**A search among crystals that contain cadmium for a given band gap**

Which of 15 crystals that contain cadmium has a band gap of 1.872 eV, within 0.060 eV? The band gap is calculated with HSE06@PBE in GPAW, one candidate at a time. The calculations used structures previously relaxed with PBEsol.

The mean atomic mass of each candidate is already known and is listed below.

\begin{tabular}{lrr}
\hline
candidate & structure & mean atomic mass (u) \\
\hline
Zn2BeCd3S6 & P3m1 & 55.8 \\
Cd3HgS4 & Pm & 83.3 \\
Ga2CdSe4 & I-42m & 81.1 \\
MgCdSe2 & Pmn2\_1 & 73.7 \\
Zn2CdHgS4 & Pm & 71.5 \\
ZnCdSe2 & P-4m2 & 83.9 \\
Lu2CdSe4 & spinel & 111.2 \\
AlIn3Cd2O8 & R-3m & 51.7 \\
ZnCd3SeS3 & R3m & 72.2 \\
YCdBrO2 & P2\_1/m & 62.6 \\
MgGa2In2CdO8 & Cm & 45.3 \\
ZnCdHgTe3 & Imm2 & 126.9 \\
Be2Cd2TeSe3 & P3m1 & 75.9 \\
MgZn6CdO8 & Cm & 41.1 \\
CaCd5O6 & P-62m & 58.2 \\
\hline
\end{tabular}

As a guide, earlier data on crystals that contain cadmium show that the band gap is mostly smaller for those whose mean atomic mass is higher.

Candidate 1 is YCdBrO2, and the result is 3.813 eV. With the result too high, the search turns to a higher mean atomic mass. ZnCdHgTe3, with 126.9 u, gives 1.054 eV. A straight line through the last two results puts the target at a mean atomic mass of about 107.8 u. Of the remaining candidates, Lu2CdSe4 comes nearest (111.2 u) and gives 1.477 eV. The result is too low. The next candidate, ZnCdSe2, has a lower mean atomic mass (83.9 u) and gives 1.720 eV. Linear estimation from the last two results places the target near a mean atomic mass of 66.8 u. The closest remaining candidate is Zn2CdHgS4, at 71.5 u, which gives 1.862 eV. The result agrees with the target of 1.872 eV within the tolerance. The search ends with this crystal.